Search over strain along [100] under uniaxial stress for a target minimum direct gap of TiSnPb2O6 (P4mm)

I wanted to know at which strain along [100] under uniaxial stress the minimum direct gap of TiSnPb2O6 (P4mm) reaches 2.245 eV, within 0.004 eV. I answered this with calculations using PBE in GPAW. For the structures I relied on a prior relaxation with PBEsol. My runs can be set up at -3, -2, -1 and 0 % and nowhere else.

The first run, at 0 %, gives 2.263 eV. My first run used a setting at one end of the range, and its value came out too high. That leaves only the settings on one side, so I ran -1 % next. It gives 2.244 eV. I accepted this value, since it lies within the tolerance, and made no further runs. From an interpolation between the runs, I estimate that exactly 2.245 eV is reached near -0.95 %.